We look for the share of Mg replaced by Zn that gives MgO (rock salt) a Grüneisen parameter of 1.832, to within 0.050. Each run is a PET-OMAD-S calculation in UPET 0.3.1. Only a limited set of settings is available. It consists of 0, 25, 50, 75 and 100 %.

First try: 100 %. This gives 2.594. At the end of the range, the first run gave a value that is too high. That leaves settings on one side only. Next is 75 %, which gives 2.392. Draw a straight line through the last two results. It hits the target at about 6 %. We run the nearest setting, 0 %, and get 1.615. By a straight line through the last two points, the target lies at about 21 %. The run at 25 %, the nearest setting, gives 1.805. That is close enough to 1.832. The search stops after four runs.